**Finding the thickness of a film with (110) faces that gives GaAs (zinc blende) a chosen ionisation energy**

At which thickness of a film with (110) faces does the ionisation energy of GaAs (zinc blende) reach 5.618 eV, within 0.020 eV? Calculations with HSE06@PBE in GPAW answer this. The crystal structures used here were relaxed beforehand with PBE. The available settings are limited to 4.1, 10.2, 16.3 and 22.4 Å.

The first run, at 16.3 Å, gives 5.251 eV. The value is too low. A single run gives no direction, so the next try is at 10.2 Å. The result is 5.283 eV. The step helped but did not reach the target. A further step to 4.1 Å gives 5.624 eV. This matches the target of 5.618 eV within the tolerance. The search stops here.